In this example, runs with MACE-MPA-0 in MACE are made at different settings of biaxial strain in the (11-20) plane until the density of ScGaN2 (P3m1) lies within 0.010 g/cm³ of 4.448 g/cm³. Only the settings 0, +1.5, +3 and +4.5 % can be computed.

The first run, at 0 %, gives 4.526 g/cm³. Result so far: too high. Physical basis for the next step: stretching a crystal usually lowers its density. Next setting: +1.5 %, giving 4.444 g/cm³. Since this value is within the tolerance, no further run is needed. In total, the search took two runs. Linear interpolation between the runs places the exact value 4.448 g/cm³ at roughly +1.43 %.